## Search over the strain along [0001] under uniaxial stress for a target volume per atom of Cs2Ba3Sr3 (R3m)

The question was at which strain along [0001] under uniaxial stress Cs2Ba3Sr3 (R3m) would have a volume per atom of 66.113 Å³, to within 0.100 Å³. Calculations with PET-OMat-S in UPET 0.3.1 were used to answer it. Runs were possible only at the settings -2, -1, 0, +1 and +2 %, so the calculations were limited to these values.

I started at 0 %, which gave 67.192 Å³. At this point the value was too high. From physics, stretching a crystal usually gives it more volume. Following this, -1 % was run next and gave 66.675 Å³. A linear estimate based on the last two runs gave about -2.1 %. The run at the nearest available setting, -2 %, gave 66.127 Å³. As this was close enough to 66.113 Å³, the search was finished.